For ZrTiN2 (P4/mmm), we searched for the pressure yielding a lattice parameter c of 4.400 Å within 0.002 Å, with each run calculated at the PBE level in VASP 6.6.1. Runs can be carried out only at 0, 2, 4 and 8 GPa, with no intermediate settings.

The first run, at 0 GPa, gives 4.442 Å. With the current value too high, the choice of the next setting follows from the fact that pressure usually shortens the lattice parameters. Accordingly, 4 GPa is calculated next and yields 4.420 Å. According to a linear estimate from the last two runs, the target is reached at about 7.6 GPa. At 8 GPa, the closest available setting, we find 4.399 Å. The value is within the tolerance, which ends the search.

Each of the runs mentioned above appears in the table below, which preserves the order of execution.

```json
[
  {"pressure (GPa)": 0, "c (Å)": 4.442},
  {"pressure (GPa)": 4, "c (Å)": 4.420},
  {"pressure (GPa)": 8, "c (Å)": 4.399}
]
```